Calculations with LDA in VASP 6.6.1 determine the share of Sn replaced by Pb at which the lattice parameter b of Pd2GeSn (Pmn2_1) comes to 6.20 Å, within 0.01 Å. The accessible settings are limited to 0, 25, 50, 75 and 100 %.

A first run at 0 % yields 6.14 Å. The first run used an extreme setting and gave a value that is too low, which leaves settings on one side only. The next is 25 %, giving 6.20 Å. This meets the target within the tolerance, and no further runs are needed.